### Search over biaxial strain in the (0001) plane for a target volume per atom in SiGe7 (P3m1)

This section determines the biaxial strain in the (0001) plane that gives SiGe7 (P3m1) a volume per atom of 23.033 Å³, within 0.040 Å³, from PBE calculations in VASP 6.6.1. The available settings are limited to -1, -0.5, 0, +0.5 and +1 %.

A first run at 0 % gives a value of 23.315 Å³. So far the result is too high. From physics, stretching a crystal usually gives it more volume. This points to −0.5 %, and the run gives 23.111 Å³.

We extend the step to −1 %, since the last change is in the right direction but insufficient. The result is 22.916 Å³. The target of 23.033 Å³ falls between the results of the adjacent settings −1 % and −0.5 %. Both miss the tolerance, so the search finds no suitable setting. The best of the two is −0.5 %, which gives 23.111 Å³, and a straight line between the results meets the target at about −0.70 %.